Here the target is a net spin moment per atom of 0.453 μB, within 0.060 μB. There are 11 crystals of four elements to choose from. We work through them one at a time with TPSS in VASP 6.6.1. The calculations used structures already relaxed with a different method, PBE.

The table shows the density of states near the Fermi level for every candidate, taken from earlier calculations.

```
candidate,DOS within 0.2 eV of the Fermi level (states/eV per atom)
TiVPb2O6 (P4/mmm),0.20
Sr2TiCrO6 (P4/mmm),0.33
La2AlRuO6 (P4/mmm),0.22
Fe5NiGeSn (Amm2),0.61
La2AlFeO6 (P4/mmm),0.26
Ba2CaOsO6 (Fm-3m),0.46
Mn6Co2CN (P4/mmm),0.70
La2AlFeO6 (Fm-3m),0.72
La2FeBiO6 (P-6m2),0.28
MnNi4PdPt2 (Pmm2),1.20
La2VCrO6 (P4/mmm),0.29
```

We use a rule from earlier results for crystals of four elements. A higher density of states near the Fermi level usually comes with a larger net spin moment per atom. This guides the choice.

We begin with Mn6Co2CN. It gives 1.918 μB. Too high. The next candidate should have a lower density of states near the Fermi level. We take TiVPb2O6 (0.20 states/eV per atom), which gives 0.100 μB. Drawing a straight line through the last two results suggests a density of states near the Fermi level of about 0.30 states/eV per atom. Next is La2VCrO6, which comes nearest with 0.29 states/eV per atom. It returns 0.495 μB. This crystal meets the target of 0.453 μB. The search is complete.